## Reaching a target minimum direct gap for ScGaO3 (R32) by varying the biaxial strain in the (0001) plane

To find the biaxial strain in the (0001) plane for which the minimum direct gap of ScGaO3 (R32) equals 3.062 eV within 0.050 eV, we run a series of LDA calculations in CP2K. All calculations start from structures that had already been relaxed with PBE. The calculations are limited to a fixed set of settings, namely -2.4, -1.2, 0, +1.2 and +2.4 %.

At 0 %, the starting point, the result is 3.597 eV. The result lies above the target. To learn which way to go, we add a run at -1.2 %, which gives 3.841 eV. A linear estimate from the last two results puts the target near +2.6 %. We therefore run at +2.4 %, the closest available setting, and obtain 3.065 eV. This meets the tolerance, and the search ends here, having taken three runs in total.